### Screening crystals of space group R-3m for a target density

Which of 15 crystals of space group R-3m reaches a density of 1.9 g/cm³, within 0.3 g/cm³? To answer this, I computed the density of one candidate at a time with PET-OMat-S in UPET.

The candidates and their known mean atomic masses are shown in the table below.

```
candidate   mean atomic mass (u)
Ta2Nb2WB5                  78.56
LiDyS2                     58.39
Al                         26.98
ZrTi3N4                    36.36
Ba2TeS                    108.58
AlCoAg2                    75.41
SnP3                       52.91
Al3Ag                      47.20
V7Fe6                      53.20
TlSbS2                     97.56
Al2In2CoAu                 89.92
Hf3Mo2N5                   79.74
Cd4SnS5                    72.86
Ga4As3                     71.95
ScGaN2                     35.67
```

Within crystals of space group R-3m, earlier calculations show that the density mostly rises together with the mean atomic mass, such that a higher mean atomic mass means a higher density. The search followed this trend.

1. The first candidate was SnP3, for which I obtained a density of 4.1 g/cm³.
2. This is too high, so I turned to a crystal with a lower mean atomic mass: ScGaN2, whose mean atomic mass is 35.67 u. It gave 5.6 g/cm³.
3. The calculation for ScGaN2 departs from the rule of thumb, moving away from the target. Other factors besides the mean atomic mass evidently play a role. I proceeded with the search. With the result too high, I selected Al, which has a lower mean atomic mass of 26.98 u. It yielded 1.9 g/cm³.

This matches the target of 1.9 g/cm³ within the tolerance, so the search ended here after three runs.